## Finding the biaxial strain in the (110) plane that gives BaCu2O2 (I4_1/amd) a chosen in-plane stress

Here the biaxial strain in the (110) plane serves as the setting to be tuned. The goal is an in-plane stress of 2.18 GPa for BaCu2O2 (I4_1/amd), within 0.30 GPa, as calculated with PBEsol in Quantum ESPRESSO. Runs could be carried out at -3, -1.5, +1.5 and +3 % and at no other setting.

The initial setting is +1.5 %. It gives 1.55 GPa. The value obtained so far was too low. It is known that more stretching needs more tensile stress. The next run therefore used +3 %, on the side this points to. It gave 2.99 GPa. Between the neighbouring settings +1.5 % and +3 %, the result passes the target of 2.18 GPa. Neither of the two results is close enough to count. The closest is the one for +1.5 %, at 1.55 GPa. The target would be reached at about +2.2 % if the result varied linearly between them.